For BaTiO3 (P4mm), the strain along [100] under uniaxial stress is sought that brings the mean nearest-neighbour distance to 2.0884 Å, within 0.0008 Å, using r2SCAN calculations in the unnamed code. Calculations are available only at -2, -1, 0, +1 and +2 %.

A first calculation at 0 % returns 2.0848 Å. It is known that stretching a crystal usually moves its atoms apart. The value so far is too low, so the search continues with +1 %, which yields 2.0879 Å. This is within the tolerance, so the search ends.